### Search for a chosen bulk modulus among crystals of space group Fm-3m

The search looks among 9 crystals of space group Fm-3m for one with a bulk modulus of 74.6 GPa, within 5.0 GPa. Each candidate is calculated in turn with MACE-MPA-0 in MACE 0.3.16.

Earlier calculations provide the mean nearest-neighbour distance of all candidates. They are collected in the table below.

| candidate | mean nearest-neighbour distance (Å) |
|---|---|
| Ba2NbFeO6 | 2.21 |
| Ba2RuBiO6 | 2.23 |
| Ca2HfGeO6 | 2.08 |
| NaCd3 | 3.12 |
| Ba2HfNbO6 | 2.26 |
| TiVCo6N2 | 2.02 |
| BaTi2SnO6 | 2.16 |
| Sr2MgMoO6 | 2.13 |
| NaLaTi2O6 | 2.11 |

For crystals of space group Fm-3m, earlier results link a larger mean nearest-neighbour distance with a lower bulk modulus in most cases. The choice of the next candidate followed this rule.

The first candidate is BaTi2SnO6. Its bulk modulus is 175.6 GPa. The value is too high. The search moves to a larger mean nearest-neighbour distance. NaCd3, with 3.12 Å, gives 27.6 GPa. This falls short of the target. Ba2HfNbO6 is chosen next, since its mean nearest-neighbour distance of 2.26 Å is smaller. The result is 153.7 GPa. Of the values computed in three runs, the one for NaCd3 (27.6 GPa) came closest. By those results and the search rule, the wanted crystal should have a mean nearest-neighbour distance between 2.26 Å and 3.12 Å. No untried candidate falls there, so the search ends without a result.